## BAs (zinc blende): minimum direct gap as a function of pressure

This entry seeks the pressure at which BAs (zinc blende) has a minimum direct gap of 4.83 eV. A deviation of 0.01 eV is accepted. The runs use PBE0@PBE in GPAW 26.7.0. The crystal structures had been relaxed beforehand with PBEsol. The permitted settings are 0, 3, 6, 9 and 12 GPa. Runs at other settings are not possible.

Starting at 0 GPa gives a value of 4.73 eV. The first setting tried was the outermost one available. The value it produced was too low. Only one direction is left open. The next run uses 3 GPa and returns 4.76 eV. Drawing a straight line through the last two results gives about 10.0 GPa. The closest setting available is 9 GPa. It yields 4.81 eV. The last two runs define a straight line. It meets the target at about 11.4 GPa. At 12 GPa, the nearest setting, the value is 4.84 eV. This value counts as a match for the target of 4.83 eV. The search ends here.